### Looking through crystals that contain yttrium for the right minimum direct gap

This search goes through 8 crystals that contain yttrium looking for a minimum direct gap of 0.734 eV, within 0.090 eV. We run PBEsol in VASP 6.6.1 on one candidate at a time. Earlier calculations already give the formation energy of each candidate, listed below.

```
candidate           formation energy (eV/atom)
KYZr2O6 (Amm2)                           −3.24
LuYIn2O6 (Imm2)                          −2.53
Y2ScInN4 (R-3m)                          −1.40
YTi2NbO8 (I-4)                           −3.14
CsY2AsC (P4mm)                           −0.33
YScGa2N4 (R3m)                           −1.00
Y2Sc5InN8 (P4/mmm)                       −1.69
YGa2N3 (Immm)                            −0.66
```

For crystals that contain yttrium, past results suggest that a smaller minimum direct gap usually comes with a higher formation energy. We pick candidates with that in mind.

Starting with KYZr2O6, we get a minimum direct gap of 4.062 eV. The result is above the target, so the next pick has a higher formation energy. That is CsY2AsC, with −0.33 eV/atom, and it gives 0.301 eV. The straight line through the last two results reaches the target at a formation energy of about −0.67 eV/atom, so YGa2N3, with −0.66 eV/atom, is next. It comes out at 0.977 eV. After three runs, we have not found the crystal we were looking for. The results and the search rule point to a formation energy between −0.66 eV/atom and −0.33 eV/atom, aiming at 0.734 eV, yet no candidate left to try has a value there. Of everything computed, YGa2N3 came closest with 0.977 eV.